The question addressed is which of 11 crystals that contain carbon has a band gap of 1.95 eV, within 0.20 eV. The band gap is calculated one candidate at a time with HSEsol in the unnamed plane-wave code. All calculations were performed on structures previously relaxed with PBEsol. Each candidate is listed below with its mean atomic mass, which was known beforehand.

```
candidate,mean atomic mass (u)
TiMo3CN3 (P3m1),49
TiSiC2 (R3m),25
ZrSiC2 (P6_3mc),36
VGaC2 (Cm),36
Si4SnC5 (I-4m2),29
NbBC2 (P6_3mc),32
CaPCN (R3m),24
Si2CO6 (C2),18
Ti3CO8 (R3m),24
TiTaWC3 (Imm2),75
Tl4TeC2S (R3m),125
```

Among crystals that contain carbon, a higher mean atomic mass has mostly been found together with a smaller band gap in earlier results. The choice of the next candidate is guided by this.

1. A first calculation was made for ZrSiC2, giving 1.22 eV.
2. Since the result was too low, TiSiC2 was chosen next for its lower mean atomic mass of 25 u. A value of 2.02 eV was obtained.

Since this crystal meets the target, it is taken as the result of the search, which required two runs.